We looked for the biaxial strain in its plane that brings the film height of BiTeI (single layer) to 3.77 Å (tolerance 0.01 Å), calculating with PBEsol+D3 in GPAW. Calculations can only be run at the following settings: -0.75, 0, +0.75 and +1.5 %.

A first calculation at −0.75 % yields 3.80 Å. Starting from an extreme setting gave a value above the target. That leaves only the settings on one side, and +0.75 % comes next, at 3.74 Å. Drawing a straight line through the last two results suggests about 0.00 %. The nearest setting we can use is 0 %, giving 3.77 Å. That meets the tolerance, and the search finishes after three runs.

All runs are collected in the following table, in the order in which they were performed.

| strain (%) | height (Å) |
|---|---|
| −0.75 | 3.80 |
| 0.75 | 3.74 |
| 0 | 3.77 |